The question addressed here is which of 12 crystals of space group P-6m2 reaches a volume per atom of 26.675 Å³, allowing a deviation of 0.700 Å³. Candidates were calculated singly with AM05 in Quantum ESPRESSO 7.5.

For every candidate, the mean atomic mass is known beforehand and given below.

```
candidate   mean atomic mass (u)
Au2PdSn                   154.77
NbVN2                      42.97
AlGaIn2Se6                 80.02
KSrCO3F                    29.39
AlGaIn2S6                  51.87
AlGaIn2O6                  42.23
Nb3VN4                     48.21
BaLiSb                     88.68
TiNbN2                     42.20
Nb3MoN4                    53.84
TiAl2Ag                    52.43
ZrVC2                      41.55
```

Earlier results for crystals of space group P-6m2 show that those with a higher mean atomic mass mostly have a larger volume per atom. This tendency guides the choice of the next candidate.

For Nb3MoN4, the first candidate, the calculated volume per atom is 10.255 Å³.

The value lies below the target. BaLiSb, whose mean atomic mass is higher at 88.68 u, is therefore calculated next and gives 31.259 Å³.

Linear estimate from the last two points: target at a mean atomic mass of about 81.08 u. Closest remaining candidate: AlGaIn2Se6, at 80.02 u. Result: 24.471 Å³.

With three runs completed, the search is closed without a result. The wanted crystal is expected to have a mean atomic mass somewhere between 80.02 u and 88.68 u, according to the results and the rule followed throughout, and no untried candidate meets this condition. The closest value was 24.471 Å³, found for AlGaIn2Se6.